Which biaxial strain in the (001) plane brings SiSn3O8 (C2/m) to the wanted density?

At which biaxial strain in the (001) plane does the density of SiSn3O8 (C2/m) come to 6.510 g/cm³, within 0.006 g/cm³? We run PET-OMAD-S calculations in UPET to find out. At present the workflow accepts just the settings -1, -0.5, 0, +0.5 and +1 %.

The first result is 6.522 g/cm³, at −1 %. The result so far is too high. Since stretching a crystal usually lowers its density, the search moves to −0.5 %, which gives 6.492 g/cm³. The results for the neighbouring settings −1 % and −0.5 % straddle 6.510 g/cm³, and neither is close enough. The search settles on −1 %, the closer of the two, with 6.522 g/cm³. A linear fit between them reaches the target at about −0.80 %.